## A target effective electron mass among crystals that contain tantalum

One at a time, 9 crystals that contain tantalum are calculated with PBEsol in VASP 6.6.1 until one shows an effective electron mass of 1.151 mₑ, within 0.040 mₑ.

The band gap of each candidate is known from earlier calculations and is listed below.

```
candidate	structure	band gap (eV)
TaNbAl2S8	C2	1.5
LuTaO4	Pnc2	3.6
TaRuP	half-Heusler	0.5
Ta2Hg2O7	Fd-3m	0.6
Ba2TaBiO6	Pmm2	1.8
LuTaO4	Cmc2_1	3.5
TaIrGe	half-Heusler	0.9
LiTa2CuO6	R32	0.9
TaIrSn	half-Heusler	0.9
```

The choice is guided by earlier results for crystals that contain tantalum: in these, a larger band gap mostly comes with a larger effective electron mass.

The search starts with TaIrSn, which gives 0.274 mₑ. Too low a result calls for a larger band gap, and LuTaO4 (Cmc2_1), with 3.5 eV, gives 1.694 mₑ. Too high a result calls for a smaller band gap, and Ba2TaBiO6, with 1.8 eV, gives 1.126 mₑ. The crystal thus meets the target within the tolerance, and the search ended.